This search looks for the biaxial strain in the (001) plane at which the band gap of ZrHfTi2O8 (P-1) comes to 2.091 eV, within 0.006 eV, using PBE in VASP. For this question, the workflow performs runs at -2, -1, 0, +1 and +2 % and at no intermediate setting.

The search begins at +1 %, with a result of 2.156 eV. To find the direction after a result above the target, we run at -1 % and obtain 2.094 eV. The result matches the target of 2.091 eV within the tolerance, and the search stops after two runs.